The question is at which pressure the lattice parameter a of SiGeSn2 (P3m1) reaches 4.293 Å, within 0.006 Å. We answer it with RPBE calculations in VASP 6.6.1. Any run has to use one of 0, 1.5, 3 and 4.5 GPa. Settings in between are not available.

The first run, at 0 GPa, gives 4.377 Å. The value so far is too high. Since pressure usually shortens the lattice parameters, the next setting to try is 1.5 GPa, and it gives 4.331 Å. The linear estimate from the last two runs is about 2.7 GPa. The nearest setting we can use is 3 GPa: 4.292 Å. The result matches 4.293 Å within the tolerance, which ends the search after three runs.